Finding the biaxial strain in the (010) plane that gives Mg2ZnO3 (Immm) the wanted mean nearest-neighbour distance

Our question is this: which biaxial strain in the (010) plane brings the mean nearest-neighbour distance of Mg2ZnO3 (Immm) to 2.078 Å, to within 0.002 Å? To find out, we run calculations with PET-OMAD-S in UPET. One practical point before we go on: calculations can be done only at -2.4, -1.6, -0.8 and 0 %.

For a start, we try 0 %, which gives 2.107 Å.

Our result is too high, so we need to move the setting. We know that stretching a crystal usually moves its atoms apart. That points us to −1.6 %, which gives 2.078 Å.

The run at −1.6 % gives 2.078 Å, which meets the target. We can stop here, after two runs.